At which biaxial strain in the (100) plane does the band gap of Na2BrF (Pmmn) reach 3.403 eV, within 0.010 eV? Calculations with PBE in CP2K are used to answer this. Calculations are available at -2.4, -1.6, -0.8 and 0 % and at no other settings.

Starting at -0.8 % gives a value of 3.319 eV. The value falls short of the target, but one run alone does not reveal which way the setting should change. A second run at -1.6 % gives 3.406 eV.

With this result inside the tolerance, the search stops here, having taken two runs. Exactly 3.403 eV would, by interpolation, correspond to roughly -1.572 %.